At what pressure does BeSe (NiAs type) have a change in volume per atom of -6.84 %, within 0.30 %? PET-OMat-S+D3(BJ) runs in UPET are used to find out. Runs are possible only at 2, 4, 6 and 8 GPa.

At 2 GPa, the first result is -1.76 %.

Already at an end of the range, the first run gave a value that is too high. That leaves settings on one side only. Next is 4 GPa, which gives -3.44 %.

The last two results, joined by a straight line, point to about 8.0 GPa. At 8 GPa, the closest setting, the value is -6.84 %.

That meets the target: 8 GPa, with -6.84 %, after three runs.